Using PBEsol in VASP 6.6.1, we determine at which biaxial strain in the (001) plane the strain normal to the plane of Cs2BaSnI6 (P4/m) comes to −0.180 %, within 0.040 %. The runs were limited to -1, -0.5, +0.5 and +1 %, and any answer has to be chosen from among these settings.

We begin at −0.5 %, where the calculation gives 0.186 %.

Because a crystal that is stretched in a plane usually gets thinner across it, a result that is too high tells us which side to search on. The next run uses +1 % and gives −0.370 %.

From the last two runs, a linear estimate places the target at roughly +0.49 %. The next run is at +0.5 %, the closest available setting, and yields −0.187 %.

That result is close enough to the target of −0.180 %, and no further runs are needed.

For reference, the runs described in this section are listed below in the order they were performed.

| strain (%) | normal strain (%) |
|---|---|
| −0.5 | 0.186 |
| 1 | −0.370 |
| 0.5 | −0.187 |